Among 10 germanium-doped crystals, one with a maximum gap near the Fermi level of 0.91 eV is sought. The tolerance is 0.08 eV. Calculations run one by one with GPAW and PBEsol.

Earlier calculations provide the distance to the site's neighbours for all candidates. The table gives them.

\begin{tabular}{lrrr}
\hline
candidate & crystal structure & defect & mean distance to neighbours (Å) \\
\hline
Al2InAsP2 & P3m1 & Ge-doped, cell of 24 atoms & 2.44 \\
SiO2 & I4\_1/amd & Ge-doped, cell of 30 atoms & 1.87 \\
LiGa2CuSe4 & I-4 & Ge-doped, cell of 32 atoms & 2.54 \\
Al4Sb3P & Pmm2 & Ge-doped, +2\% biaxial strain in the (001) plane, cell of 32 atoms & 2.51 \\
AlGa3P4 & Amm2 & Ge-doped, cell of 32 atoms & 2.43 \\
Al2GaAs3 & P3m1 & Ge-doped, cell of 24 atoms & 2.46 \\
SnBiSbSe4 & – & Ge-doped, sheet, cell of 28 atoms & 2.82 \\
SiS2 & P2\_1/c & Ge-doped, cell of 36 atoms & 2.24 \\
SrSi6N8 & Imm2 & Ge-doped, cell of 30 atoms & 2.32 \\
BiSb3Te4Se2 & – & Ge-doped, sheet, cell of 20 atoms & 2.86 \\
\hline
\end{tabular}

Among germanium-doped crystals, a larger distance to the site's neighbours mostly goes with a smaller maximum gap near the Fermi level. This rule comes from earlier results. It is used to pick the next candidate. First, Ge-doped LiGa2CuSe4 is calculated. It gives 0.38 eV. The target is higher. Hence Ge-doped Al2InAsP2 is tried, whose distance to the site's neighbours is smaller at 2.44 Å. Its value is 0.69 eV. If the last two results are joined by a straight line, the target corresponds to a distance to the site's neighbours of roughly 2.37 Å. Among those not yet calculated, Ge-doped SrSi6N8 (2.32 Å) is nearest, and the result is 1.22 eV. The last two results, joined by a straight line, suggest a distance to the site's neighbours of about 2.39 Å. Among those left, Ge-doped AlGa3P4 (2.43 Å) is closest, and it gives 0.96 eV. The crystal matches the target within the tolerance. No further candidates are needed.